To see where the mean nearest-neighbour distance of GaInN2 (P3m1) comes to 2.0188 Å within 0.0030 Å, I varied the share of Ga replaced by Al and calculated each case with PET-OMat-S in UPET. I can't choose the setting freely. The runs can be done at 0, 33.3, 66.7 and 100 % and at no other values.

I started at 66.7 % and got 1.9760 Å. The result fell short of the target. I needed a second point to find the direction, so I tried 0 %. That gave 2.0177 Å. That falls within the tolerance, so I did not need further runs. It took two runs in all.